# Search for a target formation energy among crystals that contain silicon

Using PBE in CP2K 2026.2, the formation energy is calculated for candidates from a set of 14 crystals that contain silicon, one after another, until one reaches -0.6597 eV/atom within 0.1000 eV/atom.

The following table summarizes the volume per atom of the candidates, as obtained in earlier calculations.

| candidate | volume per atom (Å³) |
|---|---|
| ZrHfSiGeO8 (I-4m2) | 11.5 |
| Si4GeSnO12 (C2) | 13.9 |
| Si6SnPb (R3m) | 24.3 |
| TiPt3Si4 (Pm) | 15.5 |
| Si2Sn (Imm2) | 25.3 |
| Pd6SiGe2 (P3) | 15.3 |
| Sr2ZrSi2O8 (P4bm) | 15.0 |
| Si2Ge3Sn5 (Cm) | 29.3 |
| SrSi2 (I4_1/amd) | 22.9 |
| HfPdRuSi2 (I-4m2) | 15.6 |
| HfSiO4 (P2_1) | 23.1 |
| NbSi3Ge3C (R3m) | 18.8 |
| HfCoSi (half-Heusler) | 16.1 |
| HfSiGe2O8 (Pmmm) | 10.2 |

Earlier results for crystals that contain silicon show that those with a larger volume per atom mostly have a higher formation energy. This guides the choice of candidates.

The search begins with Si4GeSnO12, and the calculation gives -2.2277 eV/atom. The result lies below the target, so the search turns to SrSi2, whose volume per atom of 22.9 Å³ is larger. Its calculated value is -0.3098 eV/atom. The result lies above the target, so the search turns to NbSi3Ge3C, whose volume per atom of 18.8 Å³ is smaller. Its calculated value is 0.3511 eV/atom. With NbSi3Ge3C, the result moves away from the target rather than toward it. The volume per atom is evidently not all that counts, and further candidates are needed. Since the result is above the target, a crystal with a smaller volume per atom is chosen next. This is Sr2ZrSi2O8, whose volume per atom is 15.0 Å³, and its result is -3.0117 eV/atom. The last two results, joined by a straight line, indicate a volume per atom of about 17.7 Å³. The next candidate is therefore HfCoSi, whose volume per atom of 16.1 Å³ is closest, and the calculation gives -0.5480 eV/atom. Because the last result is too high, the search moves to a crystal with a smaller volume per atom, namely HfPdRuSi2 (15.6 Å³). The result is -0.6834 eV/atom. That result is within the tolerance, so this is the crystal that was sought.